**Selection among crystals of three elements by bulk modulus**

Among 14 crystals of three elements, one with a bulk modulus of 95 GPa to within 10 GPa is sought. Candidates are calculated one after another, using PET-OMat-S in UPET.

Earlier calculations give the following values of mean nearest-neighbour distance for the candidates.

```
candidate  structure  mean nearest-neighbour distance (Å)
FeCo2Ni2      I4/mmm                                2.467
MgCu3O4           Pm                                1.947
InAg6Sn        Fm-3m                                3.006
Si3Ge5Sn2         C2                                2.476
Sn5Te4Se        C2/m                                3.125
GaSbO4          C2/m                                1.929
TaNb5N6         Pmm2                                2.237
Zr3Ta3Ga4       Amm2                                2.649
VWO4            Pnc2                                1.994
ZrHfC2        P4/mmm                                2.338
MgHgS2           R3m                                2.502
VW2N3            P-6                                2.028
Th3YP8            Pm                                2.740
GaAgTe2        I-42d                                2.712
```

Earlier results for crystals of three elements show that those with a larger mean nearest-neighbour distance mostly have a lower bulk modulus. This guides the choice of candidates.

For the first candidate, VW2N3, the bulk modulus comes out as 302 GPa. The result is too high. The next candidate therefore has a larger mean nearest-neighbour distance: InAg6Sn, at 3.006 Å, which gives 74 GPa. The result is too low. The next candidate therefore has a smaller mean nearest-neighbour distance: Th3YP8, at 2.740 Å, which gives 94 GPa. The value is within the tolerance of the target, so this is the crystal that was looked for, and three runs were needed.